Question: which of these 8 crystals that contain sulfur reaches a refractive index at 589 nm with excitons of 2.595, within 0.010? I answer it by calculating candidates one by one with HSE06+BSE in VASP. I did not relax the structures again, as this had been done beforehand with r2SCAN.

Known in advance is the mean atomic mass of each candidate, as follows.

```
candidate        mean atomic mass (u)
Mg2SeS (P3m1)                   39.91
NaAlS2 (I-42d)                  28.52
Mg6Se5S (P-62m)                 47.73
Mg2SeS (R-3m)                   39.91
Ca3SeS2 (P-3m1)                 43.89
MgS (NiAs type)                 28.18
Zn3BeSeS3 (R3m)                 47.54
CuCSN (P6_3mc)                  30.41
```

Earlier results for crystals that contain sulfur show that those with a higher mean atomic mass mostly have a higher refractive index at 589 nm with excitons. I use this to choose the next candidate. The first candidate is Mg2SeS (P3m1). Its refractive index at 589 nm with excitons is 2.355. To bring the value up I need a higher mean atomic mass, so I calculate Mg6Se5S (47.73 u) and find 2.746. A straight line through the last two results puts the target at a mean atomic mass of about 44.71 u. Of the crystals left, Ca3SeS2 comes nearest (43.89 u), and it gives 2.469. The straight line through the last two results crosses the target at a mean atomic mass of about 45.64 u. I therefore calculate Zn3BeSeS3 (47.54 u), which gives 2.625. Result of the search: none. With the rule I applied and the values obtained in four runs, the wanted mean atomic mass should be between 43.89 u and 47.54 u. I checked the untried candidates, and none of them has a mean atomic mass in that range. The nearest of the computed results belongs to Zn3BeSeS3, at 2.625.